Using PBE+D3(BJ) in VASP, I look for the pressure at which TaMoTe2S2 (P3m1) reaches a density of 8.109 g/cm³, within 0.020 g/cm³. I can run calculations only at the following settings: 0, 1, 2 and 3 GPa.

At 0 GPa, the result is 7.782 g/cm³.

My current result is too low, and pressure raises the density. I therefore chose 1 GPa and obtained 7.930 g/cm³.

A linear estimate from the two latest runs gives about 2.2 GPa. The closest setting I can use is 2 GPa. It gives 8.060 g/cm³.

That moved toward the target without reaching it. The next run is further on, at 3 GPa, and gives 8.179 g/cm³.

The search ends without a match. Results for 2 GPa and 3 GPa, adjacent settings, fall on either side of 8.109 g/cm³, and both are outside the tolerance. 2 GPa comes closest at 8.060 g/cm³. Interpolating linearly between them, I estimate the target setting at about 2.4 GPa.